## Locating a crystal of required maximum zone-centre phonon frequency without LO shift among crystals of space group R3m

Problem: from 9 crystals of space group R3m, find a crystal with a maximum zone-centre phonon frequency without LO shift of 332.26 cm⁻¹ (tolerance 20.00 cm⁻¹). The maximum zone-centre phonon frequency without LO shift is computed with LDA in CP2K 2026.2 for one candidate at a time. The bulk modulus of each candidate is known from earlier calculations and is listed below.

\begin{tabular}{lr}
\hline
candidate & bulk modulus (GPa) \\
\hline
MgHgS2 & 60.9 \\
BiSb3Se6 & 47.8 \\
InBAsP & 86.7 \\
BiSb3S6 & 48.6 \\
Ge5Sn2C & 75.7 \\
MgZnTe2 & 44.8 \\
GeSnBi2Te5 & 37.0 \\
BiPTe2S & 42.1 \\
Si5Ge3Sn2 & 71.6 \\
\hline
\end{tabular}

Earlier results for crystals of space group R3m show that those with a higher bulk modulus mostly have a higher maximum zone-centre phonon frequency without LO shift. This guides the choice of candidates.

For Si5Ge3Sn2, chosen first, the result is 463.02 cm⁻¹.

The last value is too high. Choosing a lower bulk modulus leads to BiSb3S6, with a bulk modulus of 48.6 GPa, which gives 283.83 cm⁻¹.

The value is too low. Moving to a higher bulk modulus, we calculate MgHgS2, whose bulk modulus is 60.9 GPa, and obtain 341.64 cm⁻¹.

This crystal is the one sought, and the search ends.